### Worked exercise: finding the pressure that gives H11C16N3 (P-1) a chosen minimum direct gap

The task is to find the pressure that brings the minimum direct gap of H11C16N3 (P-1) to 1.664 eV, within 0.010 eV. Each run is a calculation with rVV10 in the unnamed plane-wave code. Runs are possible only at the settings 0, 1, 2 and 3 GPa.

At 0 GPa, the calculation gives 1.758 eV.

The first setting lies at the end of the range. Its value is too high. So the search continues on the one side that is left, with 2 GPa. This gives 1.571 eV.

A linear estimate from the last two runs gives about 1.0 GPa. The nearest setting we can use is 1 GPa. There the value is 1.661 eV.

That is close enough to 1.664 eV. No further run is needed.